### Determination of the biaxial strain in the (0001) plane that sets the band gap of HfSeS (P3m1)

Calculations with PBE0@PBE in GPAW determine which biaxial strain in the (0001) plane brings the band gap of HfSeS (P3m1) to 1.91 eV, within 0.01 eV. All calculations start from structures relaxed earlier with PBE+D3(BJ). Runs are possible only at the following settings: -0.5, 0, +0.5 and +1 %.

At +0.5 %, the first calculation yields 2.09 eV. The result exceeds the target, and one run gives no direction. The second run, at +1 %, yields 2.18 eV. By a linear estimate through the last two points, the target lies at about -0.50 %. The next run uses -0.5 % and yields 1.91 eV. The result matches 1.91 eV within the tolerance. The search ends here.